Search among films that contain silicon for a crystal with the wanted electron affinity

Aim: find among 13 films that contain silicon one whose electron affinity is 1.5 eV, within 0.1 eV. Candidates are run one by one with RPBE in GPAW. These runs used structures relaxed previously with PBE. For each candidate, the band gap from previous calculations is listed below.

```
candidate       crystal structure              film  band gap (eV)
Si3N4(0001)                P6_3/m             7.3 Å            1.8
SiSn(0001)                  P-6m2  21.1 Å, H-capped            0.3
SiSnC2(11-20)              P6_3mc             6.7 Å            0.6
SiGeN2O(001)                 P2_1             9.7 Å            2.6
Si2GeC(11-20)                P3m1             7.0 Å            0.3
TiSiC2(11-20)                P3m1             9.7 Å            0.9
SnSiO4(010)                  Cmmm             9.8 Å            1.3
ZnSiN2(100)                Pna2_1             7.9 Å            2.0
SiCO4(110)                 C222_1             4.5 Å            6.7
SiGeO4(110)                C222_1            10.2 Å            4.1
ZrSiO4(001)                I4_1/a             5.3 Å            3.9
SiGeSn2(11-20)                R3m   6.5 Å, H-capped            1.2
SiC(10-10)               wurtzite   5.4 Å, H-capped            3.5
```

Previous results suggest that, for films that contain silicon, the electron affinity is mostly smaller where the band gap is larger. Candidates are picked with this in mind. A first run on Si2GeC(11-20) returns an electron affinity of 4.2 eV. That is too high, so a crystal with a larger band gap is next: SiGeO4(110), whose band gap is 4.1 eV. It gives 3.9 eV. Above target, hence a candidate with a larger band gap: SiCO4(110), with 6.7 eV, giving 1.4 eV. This is the crystal we were looking for, so the search stops here.